Adjusting the strain along [010] under uniaxial stress to reach a set density in SrSnO3 (Imma)

We sought the strain along [010] under uniaxial stress at which the density of SrSnO3 (Imma) reaches 6.292 g/cm³ to within 0.006 g/cm³, using r2SCAN calculations in VASP. Runs are available at 0, +1.2, +2.4 and +3.6 % and at no other settings.

The first calculation, at +2.4 %, gave 6.254 g/cm³. The next setting, 0 %, was selected on physical grounds: the value so far was too low, and stretching a crystal usually lowers its density. This run gave 6.334 g/cm³. From a linear estimate through the last two runs, the target should be reached at roughly +1.3 %. At +1.2 %, the closest accessible setting, the value was 6.294 g/cm³. The result is within the tolerance, and no further runs were needed. In total the search took three runs.